We look among 9 crystals that contain molybdenum for a formation energy of −0.509 eV/atom within 0.050 eV/atom, calculating one candidate after another with r2SCAN+rVV10 in VASP. From earlier calculations, the candidates have the following mean nearest-neighbour distances.

```
candidate   structure  mean nearest-neighbour distance (Å)
MoTeS          P6_3mc                                2.523
WMo3O8           Pmm2                                2.028
NbMo2Si6         C222                                2.542
Nb2WMoSe8        Imm2                                2.564
Hg2MoO4          C2/c                                1.913
TaVMo            P3m1                                2.669
MoSnSe2S2          Pm                                2.482
PtMoTe4          P2/m                                2.706
Mo4Te4Se3S         Cm                                2.565
```

Earlier results for crystals that contain molybdenum show that those with a larger mean nearest-neighbour distance mostly have a higher formation energy. This guides the choice.

Start with Nb2WMoSe8: −0.821 eV/atom.

Too low. Next is PtMoTe4, whose mean nearest-neighbour distance is larger (2.706 Å). Result: −0.163 eV/atom.

A linear estimate places the target near a mean nearest-neighbour distance of 2.631 Å. Of the remaining candidates, TaVMo (2.669 Å) is closest and yields −0.062 eV/atom.

TaVMo moves away from the target, so mean nearest-neighbour distance is not the only factor. Continuing. To come down, the search turns to a smaller mean nearest-neighbour distance: Mo4Te4Se3S (mean nearest-neighbour distance 2.565 Å) yields −0.539 eV/atom.

This matches −0.509 eV/atom within the tolerance, so this crystal is the one looked for.